Finding the pressure that gives SrF2 (fluorite) a chosen volume per atom

Using PBEsol in Quantum ESPRESSO 7.5, we look for the pressure that brings the volume per atom of SrF2 (fluorite) to 15.7 Å³, within 0.1 Å³. Any answer must be taken from the settings that can actually be run, which are 0, 3, 6 and 12 GPa.

Starting at 0 GPa, the result is 15.9 Å³. So far the result is too high, and we know that pressure lowers the volume per atom. That points to 3 GPa as the next setting. It gives 15.3 Å³. The search ends without a match. 0 GPa and 3 GPa are adjacent settings whose results bracket 15.7 Å³, yet both fall outside the tolerance. 0 GPa comes closest, giving 15.9 Å³. Interpolating linearly between them puts the target at roughly 1.0 GPa.